Find, with PBE in the unnamed plane-wave code, the isotropic strain that gives KTaO3 (cubic perovskite) a shortest interatomic distance of 2.049 Å within 0.005 Å. Only the settings 0, +1.2, +2.4 and +3 % are available for runs.

First, at +1.2 %, the result is 2.036 Å. Stretching the lattice lengthens the bonds. With the value too low, the search moves to +3 %, which gives 2.073 Å. The last two runs, joined by a straight line, point to about +1.83 %. At +2.4 %, the closest available, the result is 2.060 Å. Result: no setting found. 2.049 Å falls between the values for +1.2 % and +2.4 %. Closest: +2.4 % (2.060 Å). Straight-line estimate: about +1.85 %.